We have 11 crystals that contain vanadium. We want one whose maximum atomic spin moment is 2.2 μB, give or take 0.1 μB. The maximum atomic spin moment comes from RPBE calculations in VASP, one crystal after another. Before these calculations, the structures had been relaxed with PBEsol.

Earlier calculations give the density of states near the Fermi level of each candidate:

```
candidate	structure	DOS within 0.2 eV of the Fermi level (states/eV per atom)
HfVS4	P-4m2	0.531
La2VAlO6	P4/mmm	0.217
KNa2VF6	Fm-3m	0.752
VSO	Pmn2_1	0.461
NbVO4	Imm2	0.173
Rb2KVF6	Fm-3m	0.758
KVTl2F6	Fm-3m	0.750
KVAg2F6	Fm-3m	0.807
La2VFeS6	Fm-3m	0.890
VSeO	Pmn2_1	0.546
VTeO	Pmn2_1	0.579
```

Earlier results for crystals that contain vanadium give a useful rule. A higher density of states near the Fermi level mostly comes with a larger maximum atomic spin moment. So the density of states near the Fermi level guides the choice.

For HfVS4, the first candidate, the maximum atomic spin moment is 1.4 μB.

Since the result is too low, we choose a crystal with a higher density of states near the Fermi level. This is La2VFeS6, at 0.890 states/eV per atom. Its result is 2.2 μB.

That matches the target. The search stops here.